We want to find the biaxial strain in the (0001) plane at which Al4NiHg (R-3m) has a mean nearest-neighbour distance of 2.4228 Å, to within 0.0007 Å, using PBEsol in GPAW 26.7.0. Runs are only possible at the following settings: -3, -2, -1 and 0 %.

A first run at 0 % comes out at 2.4363 Å.

Our current value is too high. Physics points the way here: stretching a crystal usually moves its atoms apart. Following that, we moved to -1 % and obtained 2.4309 Å.

The direction is right but the step was too small. Going further to -2 % gives 2.4265 Å.

Fitting a straight line through the two most recent results gives about -2.8 %, and the nearest setting, -3 %, yields 2.4228 Å.

This meets the tolerance, and the search is finished.